Which of 15 crystals of space group R-3c has a density of 4.56 g/cm³ within 0.20 g/cm³? To answer this, the density was calculated candidate by candidate using PW91 in SIESTA 5.4.2. The mean atomic mass of each candidate, known beforehand, is listed below.

```json
[
  {"candidate": "TaCuO3", "mean atomic mass (u)": 58.50},
  {"candidate": "AlInO3", "mean atomic mass (u)": 37.96},
  {"candidate": "Sr3LiNbO6", "mean atomic mass (u)": 41.70},
  {"candidate": "LiTaO3", "mean atomic mass (u)": 47.18},
  {"candidate": "LaScO3", "mean atomic mass (u)": 46.37},
  {"candidate": "Ni3B", "mean atomic mass (u)": 46.72},
  {"candidate": "LaYO3", "mean atomic mass (u)": 55.16},
  {"candidate": "Ni3C", "mean atomic mass (u)": 47.02},
  {"candidate": "AlGaO3", "mean atomic mass (u)": 28.94},
  {"candidate": "YAlO3", "mean atomic mass (u)": 32.78},
  {"candidate": "CaCO3", "mean atomic mass (u)": 20.02},
  {"candidate": "Sr3LiTaO6", "mean atomic mass (u)": 49.70},
  {"candidate": "Ti2O3", "mean atomic mass (u)": 28.75},
  {"candidate": "AlBiO3", "mean atomic mass (u)": 56.79},
  {"candidate": "LaLuO3", "mean atomic mass (u)": 72.38}
]
```

For crystals of space group R-3c, earlier results indicate that the density tends to be higher when the mean atomic mass is higher. This was used to select the next candidate. First, YAlO3 was calculated. The result is 5.23 g/cm³. To lower the result, a candidate with a lower mean atomic mass was selected: Ti2O3, with 28.75 u. It gives 4.54 g/cm³. This crystal is the one sought, and the search ends after two runs.